For Zn2InCuSe4 (I-42m), the pressure is to be found at which the density equals 5.29 g/cm³ within 0.01 g/cm³. Runs are made with PBE in VASP 6.6.1. The available settings are restricted to 0, 0.5, 1, 1.5 and 2 GPa.

Starting at 2 GPa, the calculation yields 5.47 g/cm³. Because pressure raises the density, a value that is too high indicates on which side the search should continue. Accordingly, 1.5 GPa is tried next, and 5.42 g/cm³ is obtained. From a straight line through the two latest points, the target is expected at about 0.20 GPa. A run at 0 GPa, the nearest possible setting, gives 5.29 g/cm³. The tolerance is met, and no further runs are needed. In all, three runs were made.